# Determination of the strain along [010] under uniaxial stress at which MoO3 (Cmcm) attains a specified density

Which strain along [010] under uniaxial stress gives MoO3 (Cmcm) a density of 4.937 g/cm³, to a tolerance of 0.004 g/cm³? Runs with r2SCAN+rVV10 in VASP 6.6.1 settle the question. The settings open to calculation are restricted to -1, -0.5, 0, +0.5 and +1 %.

At +1 %, the starting point, the result is 4.851 g/cm³. The value so far is too low. Since stretching a crystal usually lowers its density, the next setting is 0 %, which gives 4.893 g/cm³.

The straight line through the two most recent results meets the target at about −1.05 %. The nearest possible setting is −1 %, and it gives 4.936 g/cm³. The result meets the target within the tolerance, and the search stops here, after three runs.